## Matching a wanted transverse speed of sound within a set of crystals of space group Cc

Among 10 crystals of space group Cc, one with a transverse speed of sound of 1.471 km/s, within 0.070 km/s, is sought. Calculations with PET-OMat-S in UPET 0.3.1 are run one candidate at a time.

Earlier calculations report the volume per atom for all candidates. The values are collected in the following table.

\begin{tabular}{lr}
\hline
candidate & volume per atom (Å³) \\
\hline
Ni2BC & 8.348 \\
ZnInSiN3 & 12.187 \\
Al3As2P & 22.599 \\
CdSnAsP & 27.837 \\
NbSnBi & 23.924 \\
CdAg2SnTe3S & 32.211 \\
TaNb3P4 & 16.093 \\
ZnSiAsP & 20.705 \\
GaIn2AsP2 & 25.389 \\
Li2VO3 & 8.808 \\
\hline
\end{tabular}

We choose candidates using a trend in earlier results for crystals of space group Cc. In these, the transverse speed of sound is mostly lower when the volume per atom is larger.

GaIn2AsP2 is the first candidate. It gives 2.661 km/s.

The result is above the target. The next choice is CdAg2SnTe3S, with a larger volume per atom of 32.211 Å³. It gives 1.512 km/s.

The result is close enough to the target of 1.471 km/s. This crystal is the answer, found after two runs.